**BaZr2SnO6 (Pmm2): the biaxial strain in the (001) plane required for a given minimum direct gap**

For BaZr2SnO6 (Pmm2), the biaxial strain in the (001) plane was sought at which the minimum direct gap equals 4.841 eV, within 0.008 eV. The answer was obtained from PBE0@PBE calculations in GPAW. Structural relaxation had been carried out beforehand with r2SCAN. The settings at which runs are possible are limited to -1, -0.5, 0, +0.5 and +1 %.

The first run, at 0 %, gave 4.889 eV.

Too high a value was obtained, and one run does not show which way to go. A second run at +1 % gave 4.796 eV.

From a straight line through the last two runs, the target is expected at about +0.52 %. The closest available setting is +0.5 %, and it gave 4.843 eV.

With this result the target of 4.841 eV is reached within the tolerance, and the search was ended after three runs.